At what biaxial strain in the (0001) plane does the band gap of SnSe2 (CdI2 type) reach 0.65 eV, within 0.02 eV? Calculations with r2SCAN in GPAW are used to answer this. The geometries were taken from an earlier relaxation with PBE+D3(BJ). The available runs are limited to the settings -2, -1, 0, +1 and +2 %.

The search begins at 0 %, which gives 0.62 eV. The result lies below the target. To learn which way to go, a second calculation is made at +2 %, giving 0.43 eV.

Since the last step made matters worse, the setting is moved the other way, to −2 %, where the result is 0.73 eV. Linear estimation from the last two runs suggests −0.9 %. Taking the nearest available setting, −1 %, one obtains 0.70 eV. The search ends without a setting within the tolerance. Neighbouring settings −1 % and 0 % give results on either side of 0.65 eV. Of these, 0 % is closer, with 0.62 eV. Interpolating linearly places the target at about −0.4 %.